## Which of the crystals that contain selenium has the wanted band gap

Among 12 crystals that contain selenium, which one reaches a band gap of 0.756 eV, to within 0.050 eV? Candidates are calculated one by one with MS2 in GPAW.

Earlier calculations provide the formation energy for all candidates, listed here.

```
candidate   structure  formation energy (eV/atom)
Zn4TeSeS2          Cm                      -0.623
PbSe        rock salt                      -0.514
Cd4TeSeS2          Cm                      -0.545
Al4SeCN2        I-42m                      -0.788
Cd2HgSeS2        P3m1                      -0.484
Cd2TeSe          P3m1                      -0.472
ZnCd2Se3        I-4m2                      -0.593
In2AgAsSe2      I-4m2                      -0.315
HgSe         wurtzite                      -0.203
In4SeC2S          I-4                       0.168
Pb2SeS         Pmn2_1                      -0.518
Cd2PbSe3        I-4m2                      -0.440
```

For crystals that contain selenium, those whose formation energy is higher have mostly had a band gap that is smaller, according to earlier results. That guides which candidate comes next.

Starting with PbSe, the band gap is 0.314 eV. Since the value is too low, a lower formation energy is needed. Zn4TeSeS2 has -0.623 eV/atom and gives 1.280 eV. A linear estimate from the last two results gives a formation energy of about -0.564 eV/atom. The closest remaining candidate is Cd4TeSeS2 (-0.545 eV/atom). Its result is 0.782 eV. The search is complete after three runs, since this crystal is the one that was looked for.